Problem: at which biaxial strain in its plane does the band gap of InSe (single layer) reach 1.223 eV, within 0.020 eV? I answer this with PBE+D3(BJ)+SOC calculations in VASP 6.6.1. I took the crystal structures from earlier relaxations with PBE. Only the following settings can be computed: -1.5, -0.75, 0, +0.75 and +1.5 %.

The first run, at 0 %, gives 1.343 eV. The value is above the target. To learn which direction lowers it, I run a second point at -1.5 % and get 1.594 eV. From the last two points, a straight line gives roughly +0.72 %. The closest setting I can use is +0.75 %, and it gives 1.220 eV. At +0.75 % I obtain 1.220 eV, which is close enough to 1.223 eV. The search took three runs.